Here we search 11 films that contain strontium for an ionisation energy of 4.98 eV, allowing 0.20 eV. The calculations use HSE06@PBE in GPAW and treat one candidate at a time. The crystal structures were not relaxed with the same method. That step had already been done with r2SCAN.

The table below summarizes the band gap of each candidate, taken from earlier calculations.

| candidate | crystal structure | film | band gap (eV) |
|---|---|---|---|
| SrBi2O6(11-20) | P-31m | 5.6 Å | 2.47 |
| SrF2(110) | fluorite | 16.3 Å | 7.45 |
| SrMgSe2(110) | P4/mmm | 8.9 Å | 1.80 |
| SrAgSF(100) | P4/nmm | 6.1 Å | 1.62 |
| SrCaTe2(110) | P4/mmm | 12.9 Å | 2.68 |
| BaSrF4(100) | P4/nmm | 4.2 Å | 7.70 |
| SrCaZn4P4(010) | C2/m | 8.0 Å | 2.04 |
| SrHBr(100) | P4/nmm | 6.3 Å | 4.74 |
| Sr2MgWO6(100) | I4/m | 5.5 Å | 4.61 |
| SrC2(110) | I4/mmm | 8.7 Å | 3.04 |
| Sr2HfSiO6(110) | Fm-3m | 5.5 Å | 3.04 |

The choice is guided by what earlier results show for films that contain strontium. Within this group, a larger band gap mostly comes with a higher ionisation energy.

For SrF2(110), the first crystal we calculate, the ionisation energy is 8.25 eV.

That lies above the target, so we look for a smaller band gap. The choice is Sr2HfSiO6(110), whose band gap is 3.04 eV, and the result is 5.89 eV.

The result is above the target. We therefore choose a candidate with a smaller band gap, namely SrMgSe2(110) at 1.80 eV, and obtain 5.10 eV.

The result lies within the tolerance, which makes this the crystal sought. No further candidates need to be checked.